## Density of CaF2 (fluorite) as a function of pressure

To find the pressure that gives CaF2 (fluorite) a density of 3.806 g/cm³ (within 0.030 g/cm³), we ran a series of PBEsol calculations in VASP. For this question, the choice is limited to 0, 5, 10 and 20 GPa, since those are the only settings at which runs are possible.

We start at 10 GPa. This gives 3.559 g/cm³.

At this point the result is too low. It is known that pressure raises the density. Following that, the next run uses 20 GPa, and the value there is 3.804 g/cm³. That result is close enough to the target, and the search ends.